To determine the pressure at which La3ScGe3 (P-6m2) attains a lattice parameter c of 9.9932 Å, within 0.0200 Å, a series of LDA calculations was carried out in VASP 6.6.1. Only the settings 0, 1.5, 3 and 4.5 GPa can be examined, as the runs are restricted to these values.

The first calculation, at 0 GPa, gives 10.3041 Å. Because pressure usually shortens the lattice parameters, a result that is too high points to the side of the range where 3 GPa lies, and the run at that setting gave 9.9948 Å. That result falls within the tolerance, which brought the search to an end.